The ionisation energy of MgO (wurtzite) is to be brought to 6.530 eV, within 0.003 eV, by adjusting the thickness of a film with (10-10) faces. Each run is an HSE06 calculation in VASP. The calculations start from structures relaxed beforehand with PBEsol. Only the settings 5.7, 8.6, 11.4 and 14.3 Å may be used for the runs.

At 11.4 Å, the starting point, the result is 6.537 eV. Since the result is too high and its trend with the setting is not yet known, a further run follows at 14.3 Å, with 6.530 eV. The result meets the target within the tolerance, and the search stops here, after two runs.